Locating the strain along [0001] under uniaxial stress at which SiO2 (P3_121) attains a required isotopically pure lattice thermal conductivity at 300 K

The aim here is to find the strain along [0001] under uniaxial stress for which SiO2 (P3_121) has an isotopically pure lattice thermal conductivity at 300 K of 3.92 W/(m K), to within 0.06 W/(m K). Calculations were carried out with VASP 6.6.1 at the PBEsol level. Runs are available at 0, +1.2, +2.4 and +3.6 % and at no other settings.

At +1.2 %, the calculated value is 4.66 W/(m K). Since the first value is above the target and its dependence on the setting is not yet known, a second run at +2.4 % was made. The result is 4.21 W/(m K). A straight line through the last two runs reaches the target at about +3.2 %. The nearest available setting is +3.6 %, which gives 3.92 W/(m K). The target of 3.92 W/(m K) is met at +3.6 %, where the value is 3.92 W/(m K). This required three runs in total.